### Which of the crystals of space group R32 that contain oxygen has the wanted band gap

Among 9 crystals of space group R32 that contain oxygen, a crystal with a band gap of 3.944 eV, within 0.080 eV, is sought. Each band gap comes from an r2SCAN calculation in the unnamed code, done one candidate after another.

The table below lists the volume per atom of each candidate, taken from earlier calculations.

| candidate | volume per atom (Å³) |
|---|---|
| La2ZrPbO6 | 17.488 |
| ZrFe2PbO6 | 11.740 |
| BaTiAl2O6 | 10.783 |
| CaZrAl2O6 | 9.819 |
| Sc2ZrPbO6 | 12.828 |
| BaHfAl2O6 | 10.812 |
| ZrAl2PbO6 | 10.465 |
| BaZrAl2O6 | 10.848 |
| SrZrAl2O6 | 10.217 |

The choice is guided by earlier results for crystals of space group R32 that contain oxygen: those with a larger volume per atom mostly have a smaller band gap. BaTiAl2O6 is the first candidate. Its band gap is 1.893 eV. Too low. Next comes CaZrAl2O6, whose volume per atom is smaller at 9.819 Å³, and it gives 4.229 eV. A straight line through the last two results puts the target at a volume per atom of about 9.937 Å³. Of those left, SrZrAl2O6 comes nearest (10.217 Å³), and it gives 3.993 eV. The search is complete, since this crystal's result is within the tolerance.